The volume per atom of Ti9Nb (P-6m2) as a function of pressure, with a search for a target value

Using CHGNet 0.3.0 in the chgnet package, I searched for the pressure that gives Ti9Nb (P-6m2) a volume per atom of 14.70 Å³, within 0.10 Å³. I could only run the calculations at 0, 5, 10 and 20 GPa.

The first run, at 0 GPa, gives 17.54 Å³. Because pressure lowers the volume per atom and the current value is too high, the next setting to try is 5 GPa. It gives 16.66 Å³. A straight line through the last two runs reaches the target at about 16.1 GPa. The nearest available setting is 20 GPa, which gives 14.76 Å³. This falls within the tolerance, so I ended the search.

For reference, here are all of these runs in the order in which I carried them out.

| pressure (GPa) | volume per atom (Å³) |
|---|---|
| 0 | 17.54 |
| 5 | 16.66 |
| 20 | 14.76 |